## Searching crystals that contain bismuth for a target Fermi velocity

The question is which of 12 crystals that contain bismuth has a Fermi velocity of 5.2 ×10⁵ m/s, to within 0.3 ×10⁵ m/s. We answer it with PBEsol calculations in the unnamed code, one candidate at a time. Earlier calculations provide the mean nearest-neighbour distance for every candidate, as the following table shows.

```
candidate,mean nearest-neighbour distance (Å)
TlBi (zinc blende),2.967
Au3Bi (Fm-3m),2.960
InBi (P4/nmm),3.130
SnBi (I-4m2),3.149
ScBi (rock salt),2.970
Cu2AgBi (F-43m),2.821
Cd2BiCl (R3m),2.793
MgCuBi (half-Heusler),2.743
AlInBiP (R3m),2.580
Au2BiCl (R3m),2.505
InNi2Bi (P4mm),2.544
LiMgBi (half-Heusler),2.806
```

Among crystals that contain bismuth, a larger mean nearest-neighbour distance mostly goes with a higher Fermi velocity in earlier results. We use this trend to choose the next candidate.

A first calculation for ScBi gives 6.4 ×10⁵ m/s. Since the result is too high, the next candidate has a smaller mean nearest-neighbour distance. For Cu2AgBi (2.821 Å), we obtain 7.6 ×10⁵ m/s. Contrary to the rule of thumb, Cu2AgBi lands further from the target, which shows that mean nearest-neighbour distance is not all that counts. The search goes on. To bring the value down, we select InNi2Bi, whose mean nearest-neighbour distance of 2.544 Å is smaller, and obtain 5.1 ×10⁵ m/s. This crystal is the one sought, and the search ends.